Question: which biaxial strain in the (001) plane gives In6AsP5 (C222) a strain normal to the plane of 2.52 %, within 0.30 %? It is answered by runs with r2SCAN in VASP 6.6.1. Results can be obtained for -2.4, -1.2, +1.2 and +2.4 %, and for no other settings.

Starting at -1.2 %, the result is 1.29 %.

The value so far is too low. Since a crystal that is stretched in a plane usually gets thinner across it, the next setting is -2.4 %, which gives 2.56 %.

Here the result meets the target of 2.52 % within the tolerance, and the search is finished.

For exactly 2.52 %, interpolation between the runs suggests about -2.36 %.